Finding a target density among crystals of space group P4/mmm that contain antimony

Among 11 crystals of space group P4/mmm that contain antimony, a density of 8.31 g/cm³ (tolerance 0.30 g/cm³) is sought. Each candidate is calculated in turn with PBEsol using VASP. The table below lists the mean atomic mass already known for each candidate.

| candidate | mean atomic mass (u) |
|---|---|
| Mn2Co4PbSb | 84.3 |
| GaTlSb2 | 129.4 |
| LiMg14SbO16 | 22.7 |
| BaSrSb6 | 119.4 |
| Al2SbP | 51.7 |
| FeRu6Sb | 98.0 |
| RbKSb2O6 | 46.4 |
| BaSrBi5Sb | 174.0 |
| InTlSb2 | 140.7 |
| Li3Sb | 35.6 |
| LiSbTe2 | 96.0 |

For crystals of space group P4/mmm that contain antimony, previous results link a higher mean atomic mass to a higher density in most cases, which informs the next choice.

1. Starting with Al2SbP gives a density of 4.34 g/cm³.
2. This is too low, so the next candidate has a higher mean atomic mass: BaSrSb6, with 119.4 u. It gives 6.88 g/cm³.
3. A linear estimate from the last two results gives a mean atomic mass of about 157.5 u. The closest remaining candidate is BaSrBi5Sb (174.0 u), which yields 9.20 g/cm³.
4. From the last two points, a linear estimate points to a mean atomic mass of roughly 153.1 u. InTlSb2, with 140.7 u, is the nearest candidate left. Its result is 8.43 g/cm³.

It matches the target of 8.31 g/cm³. Search complete after four runs.